How the strain along [0001] under uniaxial stress sets the transverse strain of BaTiO3 (R3m)

To find the strain along [0001] under uniaxial stress for which the transverse strain of BaTiO3 (R3m) equals 0.172 % within 0.030 %, we run a series of PET-MAD-S 1.6 calculations in UPET 0.3.1. The calculations are limited to a fixed set of settings, namely -3, -1.5, +1.5 and +3 %.

At +1.5 %, the starting point, the result is -0.131 %. So far the value is too low. Since a crystal that is stretched in one direction usually shrinks across it, the next run moves to the side that this points to, with -1.5 %, and gives 0.153 %. The result falls within the tolerance, which completes the search in two runs.